## Target elastic constant C13: a search among crystals that contain sulfur

We are looking among 13 crystals that contain sulfur for one with an elastic constant C13 of 55.2 GPa, give or take 3.0 GPa. Candidates are calculated one by one with r2SCAN in the unnamed plane-wave code.

Here is the volume per atom of each candidate, taken from earlier calculations:

```json
[
  {"candidate": "LaSc2S4Cl", "structure": "P4/mmm", "volume per atom (Å³)": 28.672},
  {"candidate": "LiIn2BiS2", "structure": "I-4m2", "volume per atom (Å³)": 27.306},
  {"candidate": "NbVCS", "structure": "R3m", "volume per atom (Å³)": 12.772},
  {"candidate": "SrCaS2", "structure": "P4/mmm", "volume per atom (Å³)": 25.465},
  {"candidate": "Ni2SeS", "structure": "P-6m2", "volume per atom (Å³)": 14.208},
  {"candidate": "Hg5Se2S3", "structure": "I-4m2", "volume per atom (Å³)": 27.405},
  {"candidate": "Mg6Se5S", "structure": "R3", "volume per atom (Å³)": 25.655},
  {"candidate": "Eu3Te2S", "structure": "P-3m1", "volume per atom (Å³)": 31.672},
  {"candidate": "Cd5Se2S3", "structure": "I-4m2", "volume per atom (Å³)": 26.720},
  {"candidate": "ZnS", "structure": "R3m", "volume per atom (Å³)": 19.574},
  {"candidate": "ZnCd5Se3S3", "structure": "P3m1", "volume per atom (Å³)": 26.035},
  {"candidate": "BeCd5Se3S3", "structure": "P3m1", "volume per atom (Å³)": 25.131},
  {"candidate": "ZnS", "structure": "wurtzite", "volume per atom (Å³)": 19.587}
]
```

Earlier results for crystals that contain sulfur show that a larger volume per atom mostly goes with a lower elastic constant C13. We use that to guide the choice.

Our first run is on ZnCd5Se3S3, which gives 40.5 GPa.

We fell short, so the next pick has a smaller volume per atom. That is BeCd5Se3S3, with 25.131 Å³, giving 42.5 GPa.

The result is below target, so a smaller volume per atom is called for. ZnS (R3m) has 19.574 Å³ and comes out at 45.0 GPa.

Below target, so on to Ni2SeS, where the volume per atom is smaller (14.208 Å³). It gives 101.0 GPa.

No hit this time. With a target of 55.2 GPa and the rule we searched by, the volume per atom we need lies between 14.208 Å³ and 19.574 Å³, and none of the untried candidates falls inside it. This is after four runs. The closest value on record is ZnS (R3m)'s, 45.0 GPa.